Here the goal is an elastic constant C12 of 224.55 GPa, to within 6.00 GPa, and the candidates are 9 crystals that contain niobium. Using MACE-MPA-0 in MACE, we calculate them one at a time. The table below collects the volume per atom of each candidate, taken from earlier calculations.

```
candidate,structure,volume per atom (Å³)
Nb4Al3C6,P6_3/mmc,11.44
HfTi2NbN4,P4/mmm,10.57
TiNbVCo9,P4mm,11.62
KNbSO2,P4mm,19.54
Nb3CoAgMo3,R3,16.14
Ba3Nb2PbO9,P-3m1,16.73
TiNb2N3,P-3m1,10.45
NbSi2BiO8,I-4m2,12.01
NbO,Pm-3m,12.78
```

Previous results give us a rule of thumb for crystals that contain niobium. When their volume per atom is larger, their elastic constant C12 is mostly lower, and this guides the choice. We start with TiNbVCo9, which comes out at 161.67 GPa. The result is below the target, so we turn to a crystal with a smaller volume per atom, namely HfTi2NbN4 (10.57 Å³), which gives 232.58 GPa. The value lies above the target. A crystal with a larger volume per atom should help, so Nb4Al3C6 (11.44 Å³) is next, giving 202.82 GPa. After three runs, the search comes up empty. Going by the results so far and the rule that guided the search, the crystal we want should have a volume per atom between 10.57 Å³ and 11.44 Å³, yet none of the remaining candidates falls in that window. The closest result was that of HfTi2NbN4, at 232.58 GPa.